## Setting the band gap of Zn4TeSe2S (P3m1) by variation of thickness of a film with (11-20) faces

Using PBE in GPAW 26.7.0, runs on Zn4TeSe2S (P3m1) are made at several values of thickness of a film with (11-20) faces until the band gap comes to 1.6 eV, within 0.1 eV. No settings other than 4.1, 6.1, 8.2 and 10.2 Å could be computed in this series.

The series began at 4.1 Å, with a result of 2.8 eV. Because the first run was made at the extreme setting and its result was too high, the search can proceed in one direction only. The run at 8.2 Å followed and gave 1.9 eV. The target was approached but not reached. The next run was therefore made further along, at 10.2 Å, and it gave 1.6 eV. The result agrees with the target of 1.6 eV within the tolerance, so no further runs are needed. The search took three runs.